Which biaxial strain in the (001) plane yields the wanted in-plane stress for CuBiTeO (P4/nmm)

The in-plane stress of CuBiTeO (P4/nmm) should come to −0.8 GPa, within 0.1 GPa. The biaxial strain in the (001) plane that achieves this is sought with PBE in VASP. At -1, -0.5, +0.5 and +1 % a run is possible, and at no other setting.

The first run, at −0.5 %, gives −0.6 GPa. Because more stretching needs more tensile stress, a value that is too high calls for a move toward −1 %. There the result is −1.2 GPa. The search ends without a match. Between the neighbouring settings −1 % and −0.5 % the target of −0.8 GPa is crossed, yet both results miss the tolerance. −0.5 % comes closest, at −0.6 GPa. Linear interpolation puts the target near −0.67 %.